This entry documents a search for the number of layers at which LiHO (P4/nmm) attains an ionisation energy of 5.285 eV (tolerance 0.010 eV), using r2SCAN+D4 in VASP 6.6.1. The geometries used here were obtained from an earlier relaxation with r2SCAN+D3(BJ). The search is restricted to the computed settings, namely 1, 2, 3 and 4 layers.

At 1 layer, the initial calculation yields 5.426 eV.

The search began at the end of the range of settings. That result exceeded the target, which leaves settings in only one direction. Accordingly, 2 layers followed, with a result of 5.284 eV. With this result the target of 5.285 eV is met within the tolerance, and the search ends.